The question is which share of Pb replaced by Cd gives PbTe (rock salt) a volume per atom of 31.585 Å³, within 0.300 Å³. It is answered by calculations with r2SCAN, carried out in the unnamed code. Calculations are available only at the following settings: 0, 25, 50, 75 and 100 %.

The first setting tried is 25 %, and the value there is 33.167 Å³. Too high so far. To find out which way to move, a second run is made at 0 %, and it yields 34.875 Å³. A straight line through the last two runs reaches the target at about 48 %. The nearest available setting is 50 %, which gives 31.512 Å³. That is close enough to 31.585 Å³, and no further runs are made. In total three runs were needed.